Which pressure yields a volume per atom of 25.87 Å³ (within 0.10 Å³) for BaCrSb2 (I4/mmm)? We answer with PBEsol calculations in VASP. Only 0, 1.5, 3, 4.5 and 6 GPa are available as settings for the runs.

The search begins at 0 GPa, which gives 28.76 Å³. The current result is too high. We use the fact that pressure lowers the volume per atom and choose 1.5 GPa as the next setting. This run gives 27.87 Å³. The last two runs, joined by a straight line, reach the target near 4.9 GPa. The run at 4.5 GPa, the nearest setting, returns 26.44 Å³. Through the last two results, a straight line hits the target near 5.7 GPa. At 6 GPa, the nearest setting we can use, we get 25.86 Å³. That is close enough to the target 25.87 Å³, and the search ends. It takes four runs in total.